The biaxial strain in the (001) plane is varied until the mean nearest-neighbour distance of InCuAg (Cm), calculated with PBEsol in the unnamed plane-wave code, lies within 0.0005 Å of 2.6755 Å. Calculations are available only at 0, +1, +2 and +3 %.

A first run at +2 % yields 2.6823 Å.

0 % comes next and gives 2.6757 Å. It was chosen because the value so far is too high and stretching a crystal usually moves its atoms apart.

This meets the target of 2.6755 Å within the tolerance after two runs.